Below, 12 crystals that contain tantalum are examined one at a time until one has a maximum zone-centre phonon frequency without LO shift within 20.00 cm⁻¹ of 310.38 cm⁻¹. Each maximum zone-centre phonon frequency without LO shift is calculated with SevenNet-0 in SevenNet.

The table below lists the mean nearest-neighbour distance of each candidate, taken from earlier calculations.

```
candidate  structure  mean nearest-neighbour distance (Å)
Hf6TaC7         R-3m                                2.303
TaAlSe4       I4_1md                                2.521
Ta2AsP         P-6m2                                2.555
TaNbAg2O6         R3                                2.039
TaNbVN3          P-6                                2.086
Ta3VC4         Pm-3m                                2.213
Na2TaNbO6       Amm2                                1.977
TaNbN2          P3m1                                1.962
LaTaPb2O6      Fm-3m                                2.250
HfTiTaCo9       P4mm                                2.540
TaFe8W3         P3m1                                2.460
TaNb3O8         Pmmm                                2.027
```

We rely on a trend seen in earlier results for crystals that contain tantalum. Those with a larger mean nearest-neighbour distance mostly have a lower maximum zone-centre phonon frequency without LO shift. We start with TaNbN2. Its maximum zone-centre phonon frequency without LO shift is 640.81 cm⁻¹. The value is too high, which points to a larger mean nearest-neighbour distance. The next choice, Hf6TaC7 at 2.303 Å, yields 666.51 cm⁻¹. Hf6TaC7 moves the result away from the target, against what its mean nearest-neighbour distance would suggest. The search continues with this in mind. Since the result exceeds the target, the next choice is Ta2AsP, whose mean nearest-neighbour distance of 2.555 Å is larger. It yields 301.17 cm⁻¹. The search therefore ends with this crystal.